This search runs through 11 crystals of four elements, one calculation at a time, until one has a band gap of 2.200 eV, within 0.100 eV. All calculations use HSE06@PBE in GPAW 26.7.0. The crystal structures used here had been relaxed beforehand with a different method, PBEsol.

We already know the mean atomic mass of all candidates. The table lists it.

```
candidate     structure  mean atomic mass (u)
AlGa2BAs4            Pm                 59.62
Al2Ga2GeO8         C2/m                 30.31
Zn3CdSe2S2         Cmm2                 66.33
Sr5Ta2Nb2O15      P-3m1                 51.07
HfSi2GeO8          C2/m                 36.27
SrTaSbO6          F-43m                 54.04
BaSrBrN             R3m                 79.72
Sr2CaMoO6          I4/m                 40.73
Mg4SiGeO8          P3m1                 23.28
LiNbZnO4         P4_122                 32.75
Al2Ga3InP6           Cm                 46.98
```

The choice of candidates is guided by what earlier results show for crystals of four elements: a higher mean atomic mass usually comes with a smaller band gap.

For AlGa2BAs4, tried first, the band gap is 0.893 eV. This is too low, so the next candidate should have a lower mean atomic mass: Al2Ga3InP6, with 46.98 u. It gives 2.220 eV. With this, the target of 2.200 eV is met within the tolerance, and the search among the crystals is over.